Which of these 15 crystals of space group I4_1/amd reaches a band gap of 2.2 eV within 0.2 eV? Running them in turn with r2SCAN in GPAW 26.7.0. Each candidate already has a calculated formation energy. The values are below.

```
candidate,formation energy (eV/atom)
LiSbS2,-0.77
HfO2,-3.76
CaCu2O2,-1.51
NbWSi4,-0.37
ZrO2,-3.72
LiSbSe2,-0.71
TiO2,-3.30
CsReO4,-2.07
NaBiTe2,-0.59
LiScSe2,-1.80
BaWO4,-2.83
SrCu2O2,-1.50
TiSe2,-1.10
WMoSi4,-0.38
BaAg2O2,-1.25
```

Among crystals of space group I4_1/amd, earlier results link a higher formation energy to a smaller band gap in most cases. The choice follows this.

TiO2 first. Result: 2.5 eV. The value is too high. With a higher formation energy of −2.83 eV/atom, BaWO4 is next and gives 4.9 eV. BaWO4 moved away from the target, against the rule of thumb. So formation energy is not all that counts. Search continues. Over target, so higher formation energy next. Candidate BaAg2O2, formation energy −1.25 eV/atom. Result: 2.2 eV. This crystal is the one we wanted. Search done after three runs.